The question was at which thickness of a film with (11-20) faces the band gap of KBrO3 (R3m) reached 4.465 eV, within 0.030 eV. We answered it with r2SCAN calculations in the unnamed plane-wave code. We could run the calculations at 5.9, 8.9, 11.8 and 14.8 Å and at no other settings.

We started at 8.9 Å. The result was 4.728 eV. The value lay above the target. One run could not tell us which way to move. At 14.8 Å, we got 4.447 eV. The result was close enough to the target of 4.465 eV. The search ended after two runs.